The biaxial strain in the (110) plane at which the lattice thermal conductivity at 300 K of TiO2 (I4_1/amd) comes to 7.71 W/(m K), within 0.10 W/(m K), is sought. Calculations were performed with PET-MAD-S 1.6 in UPET. No settings other than 0, +1.5, +3 and +4.5 % were considered in the calculations.

The search is started at 0 %, where 8.61 W/(m K) is obtained.

The extreme setting used first gave too high a value. Consequently, only the settings on one side were left to be tried, and the run with +1.5 % followed, yielding 7.76 W/(m K). This value lies within the tolerance, so the search was concluded after two runs.